We ask which of 8 crystals that contain tantalum has a density of states near the Fermi level of 1.155 states/eV per atom, within 0.030 states/eV per atom. We compute the density of states near the Fermi level for one candidate at a time with vdW-DF2 in SIESTA. Structural relaxation preceded these calculations and used r2SCAN. Each candidate is listed with its known mean atomic mass.

```
candidate,structure,mean atomic mass (u)
Ca2TaBiO6,P4/mmm,57
TaWGe,P4/nmm,146
TaVGe,P4/nmm,102
TaCo3,Cu3Au type,89
TaW,R-3m,182
Ba2TaBiO6,P4/mmm,76
TaPb2BiO6,P4/mmm,90
HfTaWC,P-6m2,139
```

Previous results on crystals that contain tantalum indicate that the density of states near the Fermi level is mostly higher where the mean atomic mass is higher. The search relies on this trend.

1. Our first candidate, Ca2TaBiO6, yields 0.103 states/eV per atom.
2. The result is too low. We therefore pick a crystal with a higher mean atomic mass: TaW, at 182 u. It gives 1.141 states/eV per atom.

The target, 1.155 states/eV per atom, is thus met by this crystal. In total the search took two runs.